The target was a formation energy of -0.522 eV/atom, within 0.100 eV/atom, among 13 crystals of space group Pmmm. Each candidate was calculated separately with PBEsol in SIESTA.

For all candidates, the mean atomic mass had been known in advance:

```
candidate,mean atomic mass (u)
CoNiPtW,124.14
Hf3SnO8,65.18
LiLaSnP2,65.30
TaRu2W,141.73
SrCaMn2O5,35.29
LiLaPbP2,83.00
Ta3NbSi4,93.51
LiLaGeP2,56.09
CoNiW2,121.33
Ta2CoNi,119.88
Mg3PtTe2Se2,85.14
BaZrHfPbO6,71.02
ScAlIn2N4,44.70
```

Since earlier results for crystals of space group Pmmm had mostly paired a higher mean atomic mass with a higher formation energy, this relation was used to pick the next candidate.

First, ScAlIn2N4 was calculated, giving -0.838 eV/atom.

The result fell short of the target, and LiLaGeP2, whose mean atomic mass was 56.09 u, was chosen for its higher mean atomic mass. It gave -0.780 eV/atom.

The linear estimate from the last two results pointed to a mean atomic mass of about 106.76 u, and Ta2CoNi, whose mean atomic mass was 119.88 u, came closest of the remaining crystals. It gave -0.157 eV/atom.

From the last two results, a straight line gave a mean atomic mass of roughly 82.51 u for the target. LiLaPbP2, with 83.00 u, was nearest among those left and gave -0.746 eV/atom.

A linear estimate from the last two results placed the target near a mean atomic mass of 97.03 u. The closest remaining candidate was Ta3NbSi4, at 93.51 u, which gave -0.337 eV/atom.

A straight line through the last two results put the target at a mean atomic mass of about 88.76 u. Of the remaining candidates, Mg3PtTe2Se2 (85.14 u) came nearest and gave -0.648 eV/atom.

The search was stopped at this point. Judged by the results and by the rule behind the search, the crystal sought should have had a mean atomic mass from 85.14 u to 93.51 u. None of the untried candidates lay within these bounds. The closest value recorded, -0.648 eV/atom, belonged to Mg3PtTe2Se2.